Using rev-vdW-DF2 in VASP 6.6.1, we look for the strain along [100] under uniaxial stress that brings the density of WMo3Te8 (Pmm2) to 8.114 g/cm³, allowing a tolerance of 0.005 g/cm³. No settings other than -1, -0.5, 0, +0.5 and +1 % were considered in the runs.

The search opens with a run at 0 %, which gives 8.136 g/cm³.

The current value is too high, and the physics offers a clear guide here: stretching a crystal usually lowers its density. Following this, the search turns to +1 %, where the value is 8.090 g/cm³.

Fitting a straight line to the last two results gives an estimate of about +0.48 %. The nearest available choice is +0.5 %, where the calculation returns 8.112 g/cm³.

That result is close enough to the target, so no further runs are needed. In total the search took three runs.